### How the strain along [111] under uniaxial stress can bring KLaTiNbO6 (F-43m) to a wanted volume per atom

In this section I look for the strain along [111] under uniaxial stress that brings the volume per atom of KLaTiNbO6 (F-43m) to 12.431 Å³, within 0.007 Å³, with calculations done in UPET 0.3.1 at the PET-MAD-S 1.6 level. Only the settings -0.8, 0, +0.8 and +1.6 % were available for the runs.

The search begins at 0 %, where the result is 12.464 Å³. It is known that stretching a crystal usually gives it more volume. As the current value was too high, this pointed towards -0.8 %, and that run returned 12.429 Å³. This value is sufficiently close to the target, and so no further runs were needed.